## A target effective electron mass among crystals that contain bismuth

Using PBE in CP2K 2026.2, we work through 13 crystals that contain bismuth, one at a time, in search of an effective electron mass of 2.231 mₑ within 0.020 mₑ.

Previous calculations already determine the band gap for every candidate, which the table summarises.

| candidate | band gap (eV) |
|---|---|
| YBiTeO2 (I4mm) | 0.77 |
| GaBiO3 (R-3c) | 2.19 |
| LaSc2BiO6 (R32) | 1.69 |
| LaAl2BiO6 (P-3m1) | 2.17 |
| LiTl2Bi3Se6 (C2/m) | 0.43 |
| Li2NbBiO6 (R32) | 1.36 |
| GaBiO3 (I4/mcm) | 1.12 |
| YV2BiO8 (I-4) | 2.42 |
| TaAl2BiO8 (P2) | 0.97 |
| KGe2BiP4 (I-4) | 0.30 |
| CaMg2Bi2 (P-3m1) | 0.39 |
| Sc2BiSbTe4Se2 (Pm) | 0.41 |
| LaAl2BiO6 (I-42m) | 2.36 |

Earlier results for crystals that contain bismuth show that those with a larger band gap mostly have a larger effective electron mass. This guides the choice of candidates.

For the first candidate, KGe2BiP4, the calculation yields 0.226 mₑ. To bring the result up, we take a crystal with a larger band gap, namely YV2BiO8 at 2.42 eV. Its result is 2.226 mₑ. With this value within the tolerance, the search has found its crystal after two runs.